## Solving for strain along [0001] under uniaxial stress: the band gap of NaS (P6_3/mmc)

At which strain along [0001] under uniaxial stress does the band gap of NaS (P6_3/mmc) reach 1.532 eV, within 0.004 eV? r2SCAN calculations in Quantum ESPRESSO answer this. The structures come from a prior relaxation with PBE. The set of possible settings consists of -1, -0.5, 0, +0.5 and +1 % and nothing in between.

The search begins at 0 %, which gives 1.551 eV.

This exceeds the target, and one point cannot tell the direction. A second run at -1 % gives 1.592 eV.

The linear estimate from the last two runs points to about +0.46 %. We run at +0.5 %, the closest available setting, and obtain 1.530 eV.

That is close enough to the target 1.532 eV, and the search ends. It takes three runs in total.

The table lists every run described above, in the order in which we make them.

| strain (%) | band gap (eV) |
|---|---|
| 0 | 1.551 |
| -1 | 1.592 |
| 0.5 | 1.530 |